Selecting from crystals that contain indium on the basis of mean nearest-neighbour distance

Which of 13 crystals that contain indium has a mean nearest-neighbour distance of 1.94 Å, within 0.04 Å? The mean nearest-neighbour distance is calculated with PBEsol in VASP 6.6.1 for one candidate at a time. The following table gives the known mean atomic mass of each candidate.

| candidate | mean atomic mass (u) |
|---|---|
| InRu2W (Heusler) | 125 |
| VInCd2O6 (C2/m) | 49 |
| GaIn3Sb4 (R3m) | 113 |
| In4Sb2AsP (Pc) | 101 |
| Y4In3Cu (Im-3m) | 95 |
| Li2InNi (F-43m) | 47 |
| InFe2AgTe4 (I-42m) | 106 |
| AlInB4As2P4 (P-4m2) | 38 |
| In2O3 (R-3m) | 56 |
| In4S (P-42_1c) | 98 |
| In2CdSe3S (P1) | 87 |
| V6InSn (Pm-3) | 67 |
| InAg (P3m1) | 111 |

Since earlier results for crystals that contain indium show a higher mean atomic mass mostly going with a larger mean nearest-neighbour distance, the candidates are chosen accordingly.

1. To begin with, GaIn3Sb4 is calculated and yields 2.76 Å.
2. Next, because the value is too high, comes VInCd2O6, whose mean atomic mass of 49 u is lower. Its result is 1.96 Å.

The crystal thus meets the target within the tolerance, and the search ended.